Which of 8 films with (10-11) faces has a surface energy of 1.10 J/m², to within 0.03 J/m²? Candidates are calculated one after another with EAM in LAMMPS. The table below shows the mean nearest-neighbour distance of each candidate, as obtained in earlier calculations.

```
candidate,crystal structure,film,mean nearest-neighbour distance (Å)
Ag6Au7(10-11),R-3m,13.9 Å,2.7325
Al4Ni(10-11),R-3m,7.3 Å,2.6370
Fe2Ni3(10-11),R-3m,4.3 Å,2.4107
AgAu4(10-11),R-3m,5.0 Å,2.7062
AlAu4(10-11),R-3m,10.3 Å,2.7685
NiCu4(10-11),R-3m,6.5 Å,2.4657
Ni(10-11),hcp,3.7 Å,2.4442
FeCu4(10-11),R-3m,4.4 Å,2.4246
```

Previous results for films with (10-11) faces suggest that the surface energy is mostly lower when the mean nearest-neighbour distance is larger, and the candidates are chosen accordingly.

The search begins with Fe2Ni3(10-11), for which the calculated surface energy is 1.86 J/m². With the value too high, AgAu4(10-11) is chosen next for its larger mean nearest-neighbour distance of 2.7062 Å. The calculation returns 1.04 J/m². Too low. The search turns to Al4Ni(10-11), whose mean nearest-neighbour distance of 2.6370 Å is smaller, and finds 1.09 J/m². The deviation from the target is within the tolerance, which identifies this crystal as the one sought.